## Determination of the biaxial strain in the (110) plane at which TiNbCo4 (F-43m) attains a target density

The aim was to find the biaxial strain in the (110) plane for which the density of TiNbCo4 (F-43m) equals 8.300 g/cm³ to within 0.030 g/cm³. To this end, PET-MAD-S 1.6 calculations were run with UPET. Only the settings -3, -1.5, 0, +1.5 and +3 % can be used for the runs.

A first calculation was made at 0 %, yielding 8.622 g/cm³. A value that is too high has been obtained up to this point. Since stretching a crystal usually lowers its density, the setting +3 % is selected next, and the result is 8.296 g/cm³.

The target of 8.300 g/cm³ is thus met within the tolerance, and the search is ended after two runs. The setting at which exactly 8.300 g/cm³ would be obtained is estimated by interpolation at about +2.96 %.